Calculations with PET-MAD-S 1.6 in UPET were used to establish the pressure at which Al2GaInSbAs3 (P2_1) attained a density of 5.06 g/cm³, with a tolerance of 0.02 g/cm³. The grid of settings comprised 0, 1.5, 3, 4.5 and 6 GPa only.

The initial setting was 0 GPa, giving 4.73 g/cm³. The run so far had given a value that was too low. The next setting, 1.5 GPa, was taken on the side indicated because pressure raises the density. It yielded 4.84 g/cm³.

A linear estimate from the last two runs placed the target near 4.5 GPa, so the next run was made at 4.5 GPa, the closest available setting. It gave 5.05 g/cm³. The result met the target of 5.06 g/cm³ within the tolerance, so no further runs were made.

Each calculation reported in this section appears in the table below, in the order in which it was run.

| pressure (GPa) | density (g/cm³) |
|---|---|
| 0 | 4.73 |
| 1.5 | 4.84 |
| 4.5 | 5.05 |